At which biaxial strain in the (0001) plane does the minimum direct gap of Sc2GaInO6 (R3) reach 3.887 eV, within 0.010 eV? This is answered here by calculations with PBEsol in Quantum ESPRESSO. For this question, results exist at -2.25, -1.5, -0.75 and 0 % only.

Run one is made at 0 %. It gives 3.842 eV. Run one used an extreme setting and fell short of the target. With only one direction left to try, -1.5 % came next and gave 3.975 eV. A straight line through the last two runs reaches the target at about -0.51 %. The nearest available setting is -0.75 %, which gives 3.914 eV. No available setting meets the target. Of the neighbouring settings -0.75 % and 0 %, whose results bracket 3.887 eV, neither is close enough, and -0.75 % comes nearest with 3.914 eV. Linear interpolation between them puts the target at about -0.47 %.